# Tuning the mean nearest-neighbour distance of LiZnAuSn (F-43m) by pressure

We want to find the pressure at which the mean nearest-neighbour distance of LiZnAuSn (F-43m) reaches 2.79 Å, within 0.01 Å. To answer this, we run calculations with PET-OMAD-S in UPET. For this question, the available settings are 0, 1.5, 3, 4.5 and 6 GPa, and we cannot compute any values in between.

The first run, at 0 GPa, gives 2.81 Å.

The current value is too high, and pressure usually brings the atoms closer together. The next setting is therefore 3 GPa. It returns 2.77 Å.

The last two runs suggest, by a straight line, that the target lies at about 1.5 GPa. We therefore run at 1.5 GPa, the closest available choice, and get 2.79 Å.

The result falls within the tolerance, so no further run is needed.